Task: find the share of Lu replaced by Zr at which the mean nearest-neighbour distance of LuB2 (P6/mmm) reaches 2.059 Å, within 0.001 Å. Calculations with PET-OMAD-S in UPET answer this. Only the following settings are available for runs: 0, 33.3, 66.7 and 100 %.

At 0 %, the result is 2.096 Å. The first run already used a setting at the end of the range, and its value came out too high. That leaves only the settings on one side of it, so the next run uses 66.7 %. It gives 2.059 Å. The result lies within the tolerance, and no further runs are needed.